We search 9 crystals of space group P-3m1 that contain lithium for one with a basal-plane product of resistivity and mean free path of 13.3 ×10⁻¹⁶ Ω m² to within 0.2 ×10⁻¹⁶ Ω m². Candidates are calculated one after another using PBEsol in VASP 6.6.1. The volume per atom of each candidate is known from earlier calculations and is listed in the following table.

```
candidate	volume per atom (Å³)
LiTiO2	9.05
LiTiS2	15.26
NaLi5	22.76
LiTiSe2	17.69
Li2CdAg3	16.22
Na5Li	33.55
LiAg	16.97
LiCd2Ag3	17.35
Na2Li	30.86
```

Earlier results for crystals of space group P-3m1 that contain lithium show a tendency for the basal-plane product of resistivity and mean free path to be larger when the volume per atom is larger. This is used to guide the selection.

Starting with LiTiSe2, we obtain a basal-plane product of resistivity and mean free path of 11.7 ×10⁻¹⁶ Ω m².

Since the result is too low, the next candidate should have a larger volume per atom. We choose NaLi5, with 22.76 Å³, and obtain 10.6 ×10⁻¹⁶ Ω m².

Against the expected trend, NaLi5 moves the result away from the target, which shows that the volume per atom is not all that counts. We continue the search. Since the result is too low, the next candidate should have a larger volume per atom. We choose Na5Li, with 33.55 Å³, and obtain 13.7 ×10⁻¹⁶ Ω m².

A straight line through the last two results puts the target at a volume per atom of about 32.16 Å³. Of the crystals left, Na2Li comes nearest, with 30.86 Å³, and gives 13.3 ×10⁻¹⁶ Ω m².

The search thus ends with this crystal, which meets the target within the tolerance.